Goal for TiTe2 (CdI2 type): find the pressure that gives a density of 7.0 g/cm³, to within 0.1 g/cm³. Runs are done in VASP 6.6.1 at the PBE+D3(BJ) level. We can set up runs at 0, 1, 2 and 4 GPa and at no other setting.

Run 1, at 0 GPa, yields 6.7 g/cm³. Current value too low. As pressure raises the density, 1 GPa is the setting to try now. It gives 6.8 g/cm³. Continuing past the last setting, 2 GPa is tried and yields 7.0 g/cm³. Close enough to 7.0 g/cm³. Stopped after three runs.